### Adjustment of share of Li replaced by Na toward a set lattice parameter a for Li2O (antifluorite)

The lattice parameter a of Li2O (antifluorite) was to be brought to 5.37 Å, within 0.04 Å, by choosing the share of Li replaced by Na. Each run used PBEsol+D3(BJ) in SIESTA. Runs were possible only at 0, 25, 62.5, 87.5 and 100 %.

Run 1 was made at 100 % and gave 5.45 Å. Since the opening run sat at the edge of the available settings and came out too high, only one direction was left to search. 62.5 % followed and returned 5.18 Å.

The last two results, joined by a straight line, pointed to about 89 %. The nearest setting was 87.5 %, which gave 5.36 Å. The tolerance was met at this point, and the search for 5.37 Å was complete.